**Solving for pressure: the lattice parameter a of SiGe (P3m1)**

For SiGe (P3m1), we search for the pressure at which the lattice parameter a equals 3.927 Å within 0.002 Å. All runs use LAK in VASP 6.6.1. The set of possible settings consists of 0, 1, 2 and 3 GPa and nothing in between.

A first run at 2 GPa returns 3.941 Å. We know that pressure usually shortens the lattice parameters. With the current value too high, this points to 3 GPa, which yields 3.927 Å. That is close enough to the target 3.927 Å, and the search ends. It takes two runs in total.